Here are 12 tellurium-doped crystals that contain sulfur. We want one whose gap between filled and empty levels comes to 1.811 eV, within 0.070 eV. Candidates are calculated one after another with PBE in GPAW 26.7.0.

The distance to the site's neighbours of every candidate is known from previous calculations. Here they are.

| candidate | crystal structure | defect | mean distance to neighbours (Å) |
|---|---|---|---|
| Zn2Cd2HgS5 | R3m | Te-doped, cell of 30 atoms | 2.7015 |
| In2SeS | – | Te-doped, sheet, cell of 36 atoms | 2.8264 |
| Hf2Si2SeS | P4mm | Te-doped, cell of 24 atoms | 2.9419 |
| ZrSeS | Imma | Te-doped, cell of 24 atoms | 2.9160 |
| Ge2SeS3 | – | Te-doped, sheet, cell of 36 atoms | 2.7568 |
| GaS | – | Te-doped, sheet, cell of 36 atoms | 2.6454 |
| NaLi2PS4 | I-4 | Te-doped, cell of 32 atoms | 2.4562 |
| Sn2SeS3 | Ima2 | Te-doped, cell of 24 atoms | 2.8975 |
| Pb2SeS | R-3m | Te-doped, cell of 28 atoms | 3.2000 |
| GaInSeS | – | Te-doped, sheet, cell of 36 atoms | 2.7998 |
| SiGeSe2S2 | C2 | Te-doped, cell of 36 atoms | 2.5457 |
| Hf2SnSe3S3 | – | Te-doped, sheet, cell of 27 atoms | 2.9189 |

Among tellurium-doped crystals that contain sulfur, a larger distance to the site's neighbours usually goes with a smaller gap between filled and empty levels. The search uses this as a guide.

Starting with Te-doped In2SeS, we get 1.519 eV.

That is too low, so the next candidate should have a smaller distance to the site's neighbours. The choice is Te-doped Ge2SeS3, whose distance to the site's neighbours is 2.7568 Å. It gives 0.142 eV.

With Te-doped Ge2SeS3, the value went the wrong way. The distance to the site's neighbours clearly does not tell the whole story. We continue. To raise the result, we choose Te-doped NaLi2PS4, whose distance to the site's neighbours of 2.4562 Å is smaller. The calculation gives 1.840 eV.

It lies within the tolerance, so this is the crystal that was sought. The search took three runs.